Calculations with optB86b-vdW in VASP are made for one candidate after another, to find which of 12 crystals of three elements has a minimum direct gap of 0.561 eV within 0.100 eV. The crystal structures had been relaxed beforehand with a different method, r2SCAN. Each candidate's mean atomic mass is known beforehand and given in the table.

| candidate | structure | mean atomic mass (u) |
|---|---|---|
| AlGa2As3 | P3m1 | 65.2 |
| LuHO2 | Pmn2_1 | 52.0 |
| Pb2SeS | P4/nmm | 131.4 |
| Ga2TeS2 | I4_1md | 66.2 |
| CsSnBr3 | cubic perovskite | 98.3 |
| ScIn3O6 | Cm | 48.5 |
| Ge2SnS3 | Cm | 60.0 |
| Pb4Te3Se | C2/m | 161.3 |
| GaHO2 | Pmn2_1 | 25.7 |
| Al5GaSb6 | P3m1 | 77.9 |
| LaScO3 | P3m1 | 46.4 |
| BaZn3O4 | Cmmm | 49.7 |

The choice is guided by earlier results for crystals of three elements: in these, a higher mean atomic mass mostly accompanies a smaller minimum direct gap. Starting with LaScO3, the result is 3.721 eV. The result exceeds the target, so the search turns to a higher mean atomic mass. With Pb2SeS, whose mean atomic mass is 131.4 u, the value is 0.368 eV. This is too low, so a crystal with a lower mean atomic mass is taken next: CsSnBr3, whose mean atomic mass is 98.3 u. It gives 0.549 eV. This crystal is the one sought, and the search ends here.